# Finding the biaxial strain in the (001) plane that gives Si2GeN4 (Imma) a chosen band gap

The aim is to find the biaxial strain in the (001) plane at which the band gap of Si2GeN4 (Imma) reaches 3.23 eV, within 0.01 eV. Calculations with HSE06@PBE in GPAW answer this. Each crystal structure had first been relaxed using PBEsol. Runs could be carried out at -1.6, -0.8, 0, +0.8 and +1.6 % and at no other setting.

The first run, at 0 %, gives 3.16 eV.

The result lies below the target. To find the direction, a second run follows at -0.8 %, giving 3.19 eV.

A linear estimate puts the target at roughly -1.87 %. The nearest setting, -1.6 %, gives 3.23 eV.

The result meets the target of 3.23 eV within the tolerance. No further run is needed, and the search ends after three runs.